### Pressure as a handle on the effective hole mass of YNbO4 (P-4m2)

We look for the pressure that gives YNbO4 (P-4m2) an effective hole mass of 1.324 mₑ, within 0.007 mₑ, using PBE calculations in GPAW. For this exercise, the available settings are limited to 0, 4, 8 and 12 GPa.

A first calculation at 4 GPa yields 1.403 mₑ. This is too high, and a single run does not show which way to go, so a second run is made at 12 GPa. It gives 1.323 mₑ. So the answer is 12 GPa, where the value is 1.323 mₑ. It took two runs to reach 1.324 mₑ.